### Share of W replaced by Mo required for a given density of WO3 (ReO3 type)

For WO3 (ReO3 type), the share of W replaced by Mo is varied until the density equals 5.041 g/cm³ within 0.100 g/cm³. Each run uses r2SCAN in the unnamed plane-wave code. The settings at which a run can be performed are 0, 25, 50, 75 and 100 %, and no intermediate values are available.

Run 1 is made at 0 %. Result: 7.036 g/cm³.

The first run used the outermost setting and gave a value that is too high. Only settings on one side remain, so the next run uses 50 %. It gives 5.717 g/cm³.

By a linear estimate through the last two points, the target lies at about 76 %. The next run uses 75 % and yields 5.055 g/cm³.

With this result inside the tolerance of the target, the search is complete.